### Finding the biaxial strain in the (001) plane at which La4Y2O9 (C2/m) has the desired mean nearest-neighbour distance

The aim is to find the biaxial strain in the (001) plane at which the mean nearest-neighbour distance of La4Y2O9 (C2/m) comes to 2.3228 Å, within 0.0006 Å. Calculations with r2SCAN in VASP are used for this. The runs are restricted to the settings -2.25, -1.5, -0.75 and 0 %. Intermediate values cannot be computed.

A first run is made at 0 %. It gives 2.3303 Å. The value obtained is too high. Physically, stretching a crystal usually moves its atoms apart. The search accordingly proceeds to −0.75 %, with a result of 2.3267 Å.

Drawing a straight line through the last two results places the target at about −1.56 %. The run is made at −1.5 %, the nearest setting, and gives 2.3230 Å. Since this is within the tolerance, the search is closed, having taken three runs in total.

For reference, the runs are collected in the following table in the order carried out.

```
strain (%)  mean nearest-neighbour distance (Å)
0                                        2.3303
−0.75                                    2.3267
−1.5                                     2.3230
```